Which of 11 crystals of space group Imma has a band gap of 2.7 eV, within 0.2 eV? The band gap is calculated with LAK in VASP 6.6.1, one candidate at a time. All crystal structures had first been relaxed with PBE. The mean atomic mass of each candidate is already known:

\begin{tabular}{lr}
\hline
candidate & mean atomic mass (u) \\
\hline
BaSrI2F2 & 86.12 \\
Sn & 118.71 \\
LaMnCo & 84.26 \\
LaAlRu & 88.99 \\
MgZnSiO4 & 25.97 \\
TiSnS4 & 49.14 \\
Sc3GaN4 & 32.58 \\
TiBrCl & 54.41 \\
MgZnGeO4 & 32.33 \\
GaTlAu & 157.02 \\
HfFeNi & 97.68 \\
\hline
\end{tabular}

Earlier results show a pattern for crystals of space group Imma. Those with a higher mean atomic mass mostly have a smaller band gap, which guides the next pick.

The search starts with GaTlAu, which gives 0.0 eV. Too low, so next is HfFeNi, with its lower mean atomic mass (97.68 u). It comes out at 0.0 eV. Too low. Next comes Sc3GaN4, with a lower mean atomic mass of 32.58 u, giving 1.0 eV. The result falls short, so the search moves to a lower mean atomic mass: MgZnSiO4 (25.97 u) yields 4.0 eV. That is too high, so a crystal with a higher mean atomic mass is next: MgZnGeO4, at 32.33 u. It gives 2.7 eV. With this result the search is complete: this crystal meets 2.7 eV.